**A search among crystals of space group Pmm2 that contain oxygen for a chosen band gap**

Calculations with PBE+rVV10L in VASP were made, one candidate at a time, to find which of 9 crystals of space group Pmm2 that contain oxygen reached a band gap of 2.01 eV, within 0.10 eV. These calculations were based on structures that had earlier been relaxed with PBE.

Each candidate's mean atomic mass was available in advance and is shown in the table below.

| candidate | mean atomic mass (u) |
|---|---|
| SrCaHf2O6 | 58 |
| SrCaTi2O6 | 32 |
| SrCaSn2O6 | 46 |
| AlGaCo2Ag2O6 | 44 |
| SrCaZr2O6 | 41 |
| Ba2HfTiO6 | 60 |
| BaSrHf2O6 | 68 |
| Sr2ScTaO6 | 50 |
| Ba2ZrTiO6 | 51 |

The choice was guided by earlier results for crystals of space group Pmm2 that contain oxygen, in which a higher mean atomic mass mostly went with a larger band gap.

The calculation for SrCaZr2O6, the first candidate, gave 3.36 eV.

To bring the value down, the search moved to a lower mean atomic mass: SrCaTi2O6, with 32 u, gave 2.02 eV.

This crystal therefore matched the target of 2.01 eV, and the search was complete after two runs.